## GeTe (rock salt): finding the biaxial strain in the (001) plane that gives the wanted density

At what biaxial strain in the (001) plane does the density of GeTe (rock salt) come to 6.432 g/cm³ within 0.040 g/cm³? I determined this with MACE-MPA-0 calculations in MACE. The available runs cover -3, -1.5, 0, +1.5 and +3 % and nothing in between.

The first run, at 0 %, gives 6.130 g/cm³. At this point the value was too low, and it is known that stretching a crystal usually lowers its density. Following that, I tried -3 %, which gave 6.507 g/cm³. The runs at -3 % and 0 % bracket the target. Next is -1.5 %, between the two: 6.315 g/cm³. No available setting hits the target of 6.432 g/cm³ within the tolerance. It lies between the results of -3 % and -1.5 %, which are next to each other. Of these two, -3 % comes closest, giving 6.507 g/cm³. By a straight line between them, the target would be reached at about -2.4 %.